The target is a density of 3.234 g/cm³ for Al2AsP (R3m), within 0.007 g/cm³, and the setting to find is the biaxial strain in the (11-20) plane. The runs used PBE+D3(BJ) in GPAW 26.7.0. Settings other than -3.6, -2.4, -1.2 and 0 % cannot be run.

Run one, at -1.2 %: 3.134 g/cm³. The value so far is too low. Since stretching a crystal usually lowers its density, the next run was -2.4 %, which gave 3.183 g/cm³. A straight line through the last two runs reaches the target at about -3.6 %. The nearest available setting is -3.6 %, which gives 3.232 g/cm³. This meets the target of 3.234 g/cm³ within the tolerance, and the search stops after three runs.